**The elastic constant C44 of crystals that contain oxygen and the search for a wanted value**

The question here is which of 12 crystals that contain oxygen has an elastic constant C44 of 63 GPa, within 3 GPa. The elastic constant C44 is calculated with LDA in VASP, for one candidate at a time. Earlier calculations provide the formation energy for every candidate, as collected below.

| candidate | structure | formation energy (eV/atom) |
|---|---|---|
| ScAlO3 | R3c | -3.686 |
| Ba2TaAlO6 | P4/mmm | -3.378 |
| MgZnGe2O6 | R3 | -2.264 |
| TaNbB2O8 | I-4m2 | -3.101 |
| MgZnSn2O6 | R3 | -2.182 |
| MgZnSi2O6 | R3 | -2.885 |
| Zn4TeO7 | F-43m | -1.534 |
| SiO2 | P4_12_12 | -3.138 |
| Li2NbBiO6 | R3 | -2.167 |
| W3MoO12 | P4/mmm | -2.411 |
| BaSn2PbO6 | P4/mmm | -2.155 |
| SnSiO4 | I4_1md | -2.480 |

Earlier results for crystals that contain oxygen show that those with a higher formation energy mostly have a lower elastic constant C44. This guides the choice among the candidates.

A first calculation, for Ba2TaAlO6, gives 132 GPa. Being too high, this points towards a higher formation energy. The candidate W3MoO12, with a formation energy of -2.411 eV/atom, gives 67 GPa. Joining the last two results by a straight line suggests a formation energy of about -2.351 eV/atom for the target. Among the crystals not yet calculated, MgZnGe2O6, with -2.264 eV/atom, lies nearest, and its result is 63 GPa. With this value inside the tolerance, the crystal in question has been found.